**On the share of Cd replaced by Mg required for a given volume per atom of ZnCdO2 (P3m1)**

For ZnCdO2 (P3m1), the share of Cd replaced by Mg is sought at which the volume per atom equals 12.29 Å³ within a tolerance of 0.10 Å³. The calculations are done with PBE in the unnamed code. Runs are possible at 0, 33.3, 66.7 and 100 %, and at no intermediate or other setting.

The search begins at 0 %, where the result is 14.49 Å³. The first run, at the extreme setting, gave a value that was too high, which leaves only one direction open. The run at 66.7 % comes next and yields 12.93 Å³. A linear estimate from the last two results places the target at about 94 %. The closest setting available, 100 %, gives 12.26 Å³. The result agrees with the target of 12.29 Å³ within the tolerance, so the search is complete after three runs.